Finding the biaxial strain in the (0001) plane at which CaYMg4 (P-6m2) reaches a set strain normal to the plane

Using PBEsol in Quantum ESPRESSO 7.5, I search for the biaxial strain in the (0001) plane that gives CaYMg4 (P-6m2) a strain normal to the plane of −0.44 %, with a tolerance of 0.09 %. Only the following settings can be used for a run: -1.6, -0.8, +0.8 and +1.6 %.

The first run, at −1.6 %, gives 0.92 %. So far the result has been too high. A crystal that is stretched in a plane usually gets thinner across it, which is why I chose −0.8 % for the next run. The result was 0.47 %. A linear estimate from the last two runs puts the target near +0.82 %, so I run at +0.8 %, the closest setting available. It gives −0.46 %. The search is complete after three runs, as the result falls within the tolerance.